Which of 12 crystals that contain niobium has a density of states near the Fermi level of 0.54 states/eV per atom, to within 0.05 states/eV per atom? The density of states near the Fermi level is calculated for one candidate at a time, with AM05 in VASP.

Earlier calculations have already provided the mean nearest-neighbour distance for all the candidates, which are listed here.

| candidate | structure | mean nearest-neighbour distance (Å) |
|---|---|---|
| NbPdGe | P4/nmm | 2.579 |
| TaNb2CN2 | Amm2 | 2.219 |
| TaNbMo2P4 | P3m1 | 2.465 |
| ScNbSi4 | I4/mmm | 2.581 |
| TaNbRhRu5 | Pmm2 | 2.709 |
| TaNbN2 | P-3m1 | 2.212 |
| TiNbAl2Co4 | P4/mmm | 2.518 |
| NbN | WC type | 2.226 |
| NbN | wurtzite | 1.984 |
| Nb2VCN2 | Amm2 | 2.150 |
| HfNb3 | P4/mmm | 2.853 |
| NbRu | CsCl type | 2.713 |

In earlier results for crystals that contain niobium, crystals with a larger mean nearest-neighbour distance have usually had a higher density of states near the Fermi level. The search makes use of this trend. The search begins with NbRu, for which the result is 1.52 states/eV per atom. To bring the value down, we pick a crystal with a smaller mean nearest-neighbour distance: Nb2VCN2, at 2.150 Å. This gives 0.50 states/eV per atom. This crystal meets the requirement, so no further candidates need to be checked.